Using CP2K with optB88-vdW, we search for the thickness of a film with (010) faces at which TiW (Cmmm) has a work function of 4.84 eV, to within 0.01 eV. Structural relaxation was done in a separate step with PBE, ahead of these calculations. Runs can be done at 6.8, 9.1, 11.4 and 13.7 Å, but not at any setting in between or beyond.

At 13.7 Å, the first result is 4.75 eV. Starting at one end of the range gave a value below what we want. From here the search can only go one way, so we try 9.1 Å. The result is 4.80 eV. The last step went the right way but not far enough, so the next run is at 6.8 Å, further on. It gives 4.84 eV. That meets the target of 4.84 eV. The search is complete after three runs.